For Pr2O3 (P-3m1), the volume per atom should reach 15.11 Å³, within 0.02 Å³. The task is to find the biaxial strain in the (10-10) plane at which this happens. Each run is a PBE calculation in VASP. We were limited to runs at -2, -1, 0, +1 and +2 %.

The search begins at 0 %. Here the result is 15.30 Å³.

So far the result is too high. Since stretching a crystal usually gives it more volume, the next setting should be −1 %. The run with −1 % gives 15.16 Å³.

The direction of the last step was correct. It was just too small. A run further on, at −2 %, gives 15.12 Å³.

This is within the tolerance. The search is complete.